Which of 11 crystals of three elements has a formation energy of -1.74 eV/atom, within 0.08 eV/atom, was determined by calculating the formation energy of the candidates one by one with PBEsol in GPAW 26.7.0.

The mean atomic mass of each candidate, which is already known, is listed in the following table.

| candidate | structure | mean atomic mass (u) |
|---|---|---|
| Al2AsP | P3m1 | 39.96 |
| Fe5Ni2Pt3 | P4/mmm | 98.19 |
| RbMnTe2 | I-4m2 | 98.90 |
| InAg6Sn | P4/mmm | 110.09 |
| Mn3ZnF8 | P-42m | 31.85 |
| LaLuF6 | P2/m | 53.48 |
| FeSiAs | half-Heusler | 52.95 |
| TiRuSi2 | Pmn2_1 | 51.28 |
| HfNiMo | Imma | 111.04 |
| TaW3Si8 | Cmmm | 79.76 |
| CaZn3O4 | Cm | 37.53 |

For crystals of three elements, earlier results indicate that the formation energy is mostly higher when the mean atomic mass is higher. This relation was applied in selecting the candidates.

Initially, TaW3Si8 was calculated, and its formation energy was found to be -0.45 eV/atom. As the value was too high, TiRuSi2 was taken next because of its lower mean atomic mass of 51.28 u. A value of -0.65 eV/atom was obtained. Since the value exceeded the target, Mn3ZnF8, with a lower mean atomic mass of 31.85 u, was calculated next, yielding -2.18 eV/atom. A straight line through the last two results put the target at a mean atomic mass of about 37.44 u. Of the candidates left, CaZn3O4 came nearest, at 37.53 u, and gave -1.76 eV/atom. This crystal matches the target of -1.74 eV/atom within the tolerance and was accordingly taken as the result of the search.